To find which of 9 films that contain cadmium reaches a band gap of 1.31 eV to within 0.07 eV, candidates were calculated in turn using PBE as implemented in VASP 6.6.1.

Values of the mean nearest-neighbour distance from earlier calculations are available for all candidates and are given in the table.

| candidate | crystal structure | film | mean nearest-neighbour distance (Å) |
|---|---|---|---|
| Cd3TeSeS(010) | Imm2 | 6.6 Å | 2.62 |
| Cd3Te2S(10-10) | – | 12 Å, S at the surface | 2.68 |
| LiInCdNi(110) | F-43m | 6.8 Å | 2.72 |
| Zn4CdTeS4(010) | R3m | 8.0 Å | 2.36 |
| HgCdTe2(11-20) | R3m | 7.0 Å | 2.82 |
| Zn3Cd2TeSe4(100) | Imm2 | 6.3 Å | 2.53 |
| LiCdNi2P2(100) | – | 8 Å, Cd at the surface | 2.35 |
| Zn2CdS3(100) | Cmc2_1 | 5.9 Å | 2.33 |
| Zn3Cd2TeS4(11-20) | R3m | 6.1 Å | 2.39 |

For films that contain cadmium, earlier calculations indicate that the band gap is mostly smaller where the mean nearest-neighbour distance is larger. The search made use of this.

For Zn3Cd2TeS4(11-20), the first crystal calculated, the band gap is 1.76 eV.

Too high a value calls for a larger mean nearest-neighbour distance, so Zn3Cd2TeSe4(100), with 2.53 Å, follows and gives 1.47 eV.

From the last two results, a linear estimate points to a mean nearest-neighbour distance of about 2.61 Å. Among the crystals not yet calculated, Cd3TeSeS(010) lies nearest, at 2.62 Å, and gives 1.22 eV.

The search ended without a match. Taken together, the results and the rule that guided the search place the sought crystal at a mean nearest-neighbour distance between 2.53 Å and 2.62 Å, yet none of the remaining candidates falls within that interval. The closest value obtained was that of Cd3TeSeS(010), at 1.22 eV.